## Finding the biaxial strain in the (001) plane at which LiInO2 (I4_1/amd) reaches a given in-plane stress

The target is an in-plane stress of 3.5 GPa for LiInO2 (I4_1/amd), within 0.6 GPa, and the setting to find is the biaxial strain in the (001) plane. The runs used PBEsol in ABINIT 10.8.3. The setup allows runs at -3, -1.5, +1.5 and +3 % and at no other settings.

The first run, at +3 %, gives 5.7 GPa. The value so far is too high. Since more stretching needs more tensile stress, the next run was -1.5 %, which gave -3.4 GPa. From a straight line through the last two points, the target falls at about +1.9 %. At +1.5 %, the nearest setting, the result is 3.1 GPa. The result is within the tolerance. The search is finished after three runs.